Using PBEsol in GPAW, we look for the biaxial strain in the (110) plane at which MgAg2SnSe4 (I-42m) reaches a mean nearest-neighbour distance of 2.572 Å, allowing 0.001 Å either way. The available settings are -1.5, -0.75, 0, +0.75 and +1.5 %, and no others can be run.

Our first run is at -1.5 %, with a result of 2.566 Å. We know that stretching a crystal usually moves its atoms apart. With the current value too low, that points toward -0.75 %, which comes out at 2.572 Å. The target of 2.572 Å is met within the tolerance, and the search ends here.